Goal: find the biaxial strain in the (11-20) plane at which the density of GaN (wurtzite) equals 6.02 g/cm³ to within 0.01 g/cm³. Method: SevenNet-l3i5 calculations in SevenNet. For this question, the set of allowed settings is fixed: -3.6, -2.4, -1.2 and 0 %.

The first run, at -3.6 %, gives 6.20 g/cm³.

The next run uses -1.2 % and gives 6.02 g/cm³. This choice follows from two facts: the value so far is too high, and stretching a crystal usually lowers its density.

This result is within the tolerance, and the search ends after two runs.